Using GPAW and HSE06@PBE, the electron affinity of 11 films with (11-20) faces that contain selenium is calculated candidate by candidate until one reaches 3.404 eV within 0.070 eV. All geometries come from an earlier relaxation with PBEsol. The band gap of each candidate is known from earlier calculations and is listed in the table below.

| candidate | crystal structure | film | band gap (eV) |
|---|---|---|---|
| La2SeO2(11-20) | P-3m1 | 8.1 Å | 3.32 |
| MgCdSeS(11-20) | P3m1 | 4.2 Å | 3.71 |
| Sn2PbTe2Se(11-20) | P3m1 | 6.6 Å | 0.65 |
| Mg2Zn2TeSe3(11-20) | – | 8 Å, Te at the surface | 3.28 |
| GeSnTeSe(11-20) | R3m | 8.4 Å | 0.96 |
| NaBiSe2(11-20) | R3m | 7.4 Å | 2.16 |
| Zn2Cd2SeS3(11-20) | – | 8 Å, Se at the surface | 3.13 |
| MgCdSe2(11-20) | P3m1 | 4.3 Å | 3.38 |
| SnPbSeS(11-20) | R3m | 8.4 Å | 1.40 |
| GeSe(11-20) | R3m | 11.7 Å | 1.03 |
| Na2Li2TeSe(11-20) | R3m | 11.8 Å | 2.99 |

Since earlier results for films with (11-20) faces that contain selenium show that a larger band gap mostly comes with a smaller electron affinity, the band gap serves as a guide.

1. To start, we take MgCdSeS(11-20), which gives 3.306 eV.
2. Too low, then. Next is La2SeO2(11-20), whose band gap of 3.32 eV is smaller, and it yields 1.382 eV.
3. For La2SeO2(11-20), the outcome runs against the tendency, so band gap does not account for everything. The search goes on. To bring the value up, the next candidate has a smaller band gap: Sn2PbTe2Se(11-20) (0.65 eV). It returns 3.909 eV.
4. A straight line through the last two results puts the target at a band gap of about 1.18 eV. Of the remaining candidates, GeSe(11-20) (1.03 eV) comes nearest and gives 4.026 eV.
5. The value for GeSe(11-20) went the wrong way, which shows that band gap alone does not decide the outcome. We go on. To bring the value down, SnPbSeS(11-20) is calculated (band gap 1.40 eV, larger): 3.337 eV.

With this crystal the search ends after five runs.